Using VASP with r2SCAN, we search for the pressure that brings the lattice parameter a of PtMo3 (Pm-3n) to 4.8851 Å within 0.0050 Å. Only the settings 0, 5, 10 and 20 GPa are admissible for the calculations.

A first calculation at 5 GPa returns 4.9618 Å. 10 GPa is chosen next because the value is too high and pressure usually shortens the lattice parameters. This run gives 4.9356 Å. Drawing a straight line through the last two results points to about 19.6 GPa. The run at 20 GPa, closest to this, gives 4.8883 Å. The search is complete after three runs, since this value matches the target within the tolerance.